This section asks one question. What biaxial strain in the (0001) plane gives CdCO3 (R-3c) a mean nearest-neighbour distance of 1.5172 Å, within 0.0010 Å? Runs with rVV10 in Quantum ESPRESSO settle it. Only the settings 0, +1.5, +3 and +4.5 % are available for runs.

We start at 0 %. The result is 1.5055 Å.

The value so far is too low. It is known that stretching a crystal usually moves its atoms apart. The next run therefore used +3 % and gave 1.5144 Å.

The last two runs suggest, on a straight line, about +3.9 %. So the next run is at +4.5 %, the nearest setting. It gives 1.5195 Å.

Between the neighbouring settings +3 % and +4.5 %, the result passes the target of 1.5172 Å. Neither result is within the tolerance. The closest value is 1.5195 Å, from +4.5 %. A straight line between the two points meets the target at about +3.8 %.